Which of 12 crystals of space group I4mm has a volume per atom of 28.8 Å³, within 0.7 Å³? The volume per atom is calculated with PBEsol in VASP 6.6.1, one candidate at a time. Already available for all candidates is the mean atomic mass:

| candidate | mean atomic mass (u) |
|---|---|
| BaPCl | 67.9 |
| LaLuMgO4 | 57.5 |
| Fe4CoNi5Ru2 | 64.8 |
| ScNiPtSi2 | 71.0 |
| CoPdPt2Si2Ge2 | 94.6 |
| CsFe2SiAs | 69.5 |
| HgSnPbS3 | 103.8 |
| GdInCuO4 | 57.1 |
| Ba4Pd8Sb4P3N | 99.7 |
| Zr4Ti4ZnAg3 | 78.8 |
| Sn4PbTe3S2 | 112.9 |
| Ta2V2Si4As3P | 69.3 |

Guide for crystals of space group I4mm, from earlier results: a higher mean atomic mass mostly comes with a larger volume per atom.

The first candidate is CoPdPt2Si2Ge2. Its volume per atom comes out at 14.1 Å³. To bring the value up, Sn4PbTe3S2 follows, whose mean atomic mass of 112.9 u is higher. Result: 29.0 Å³. This crystal is the one looked for, found after two runs.